### Selecting from crystals that contain bismuth by shear modulus

This search asks which of 13 crystals that contain bismuth has a shear modulus of 41.94 GPa, within 1.00 GPa. We calculate the shear modulus with PET-OMat-S in UPET 0.3.1, one candidate at a time. Earlier calculations give the mean nearest-neighbour distance of each candidate, listed below.

| candidate | structure | mean nearest-neighbour distance (Å) |
|---|---|---|
| Nb3Bi | Pm-3n | 2.7780 |
| Li2Mg2BiAs | P2_1/m | 2.7386 |
| PdPt3Bi8 | R-3 | 2.8131 |
| Ge2BiSb3Te8 | Cm | 2.9195 |
| In7Au4Bi | Amm2 | 2.8846 |
| Cs2NaBiF6 | Fm-3m | 2.4998 |
| In2Cu2Bi | P3m1 | 2.7733 |
| AlCu6Bi | Pmm2 | 2.5622 |
| LuFeBi2O6 | R3 | 2.1276 |
| Al4In4Bi4AsP3 | Imm2 | 2.5807 |
| SrTiNi2Bi2 | R3m | 2.6195 |
| Mn2AlBi | Pmn2_1 | 2.6111 |
| InNi2BiSb2 | R3m | 2.7031 |

This trend holds for crystals that contain bismuth in earlier results: as the mean nearest-neighbour distance gets larger, the shear modulus mostly gets lower. It guides which candidate comes next.

Nb3Bi comes first and gives a shear modulus of 37.45 GPa. The result falls short of the target. We pick InNi2BiSb2, with a smaller mean nearest-neighbour distance of 2.7031 Å, and obtain 19.40 GPa. The rule of thumb fails for InNi2BiSb2, whose result moves away from the target. Other factors besides the mean nearest-neighbour distance matter. Since the value is too low, we move to a smaller mean nearest-neighbour distance and calculate LuFeBi2O6 (2.1276 Å), which yields 42.52 GPa. That matches the target of 41.94 GPa within the tolerance, and the search ends after three runs.